Let us find the pressure at which LaYMgO4 (I4mm) reaches a mean nearest-neighbour distance of 2.0521 Å, to within 0.0010 Å. We try settings one at a time, calculating each with UPET at the PET-MAD-S 1.6 level. Only the settings 0, 2, 4 and 6 GPa are open to us, so we work with these.

At 0 GPa, the first calculation gives 2.0716 Å. The value so far is too high. Since pressure usually brings the atoms closer together, the next setting should be 2 GPa. It gives 2.0650 Å.

A straight line through the last two runs reaches the target at about 5.9 GPa. The nearest available setting is 6 GPa, and it gives 2.0524 Å. That is close enough to the target of 2.0521 Å, and we can stop.